Target for this series: an in-plane stress of -15.445 GPa for ScN (rock salt), within 1.000 GPa, by adjusting the biaxial strain in the (001) plane. Calculations are done with PBE in Quantum ESPRESSO. Calculations could be carried out only at the following settings: -3, -1.5, +1.5 and +3 %.

The series began at +1.5 %, with a result of 5.902 GPa.
It is known that more stretching needs more tensile stress. As the present value is too high, the search moved to -1.5 %, which gave -7.123 GPa.
A straight line through the last two runs reaches the target at about -3.4 %. The nearest available setting, -3 %, gave -15.771 GPa.
The target is thus met within the tolerance, and the search concludes.